We want to find the pressure at which Sc2Sn2O7 (Fd-3m) has a lattice parameter a of 10.0092 Å, allowing 0.0100 Å either way. Each run is a calculation with PBE in VASP. Runs are available at 0, 3, 6 and 12 GPa and at no other settings.

We start at 0 GPa and get 10.2186 Å.
The result is too high, and pressure usually shortens the lattice parameters. Following that, we choose 3 GPa for the next run and obtain 10.1609 Å.
A linear estimate from the last two runs points to about 10.9 GPa. The nearest setting available is 12 GPa, and there the result is 10.0100 Å.
That is within the tolerance, and no further runs are needed.

For reference, here are all the runs from this section, in the order they were carried out.

| pressure (GPa) | a (Å) |
|---|---|
| 0 | 10.2186 |
| 3 | 10.1609 |
| 12 | 10.0100 |